Calculations with PBEsol in VASP 6.6.1 are used to find the share of Hf replaced by Ti at which the lattice parameter c of HfN (rock salt) is 4.3653 Å, within 0.0200 Å. Only the settings 0, 33.3, 66.7 and 100 % are accessible to the calculations.

A first calculation at 33.3 % gives 4.4113 Å. The first result lies above the target, but the direction in which to proceed cannot be inferred from one run. At 0 %, the value is 4.4884 Å. A linear estimate from the last two runs gives about 53 %. Since 66.7 % is the nearest available setting, it is used next, yielding 4.3206 Å. The search ends without a suitable setting. Although 4.3653 Å lies between the results for the adjacent settings 33.3 % and 66.7 %, both fall outside the tolerance. The nearer result is that for 66.7 %, 4.3206 Å, and a straight line between the two reaches the target at about 50 %.

The table below lists every run from the preceding description, ordered by time of execution.

```
share replaced (%)   c (Å)
33.3                4.4113
0                   4.4884
66.7                4.3206
```